Screening crystals of space group Pm for a target density

This section searches 11 crystals of space group Pm for one with a density of 11.015 g/cm³, within 0.300 g/cm³, calculating one candidate at a time with PBE in CP2K 2026.2.

Already available for all candidates is the mean atomic mass, listed here.

| candidate | mean atomic mass (u) |
|---|---|
| Zr3Si3N8 | 34 |
| Hf3Si3N8 | 52 |
| Ni2Pd2SiGe3 | 72 |
| YSc4Al3N8 | 29 |
| Ti3Si3N8 | 24 |
| YSc4Al2InN8 | 34 |
| Zr3WSi4 | 71 |
| Rb2Y2S3O | 58 |
| ScHfCu2 | 88 |
| PdPt3SiGe3 | 117 |
| NiPd2IrSi4 | 72 |

Since earlier results for crystals of space group Pm show a higher density mostly where the mean atomic mass is higher, the candidates are chosen with this in mind. A first calculation, for YSc4Al3N8, yields a density of 4.410 g/cm³. The next candidate, PdPt3SiGe3, has a higher mean atomic mass (117 u), as the last result was too low. It gives 11.741 g/cm³. Too high. Moving to a lower mean atomic mass, the next choice is ScHfCu2 (88 u), which yields 8.374 g/cm³. No untried candidate has a mean atomic mass between 88 u and 117 u, which is where the results and the search rule place the wanted crystal. The search therefore stops here. Of the crystals computed, PdPt3SiGe3 came closest, with 11.741 g/cm³.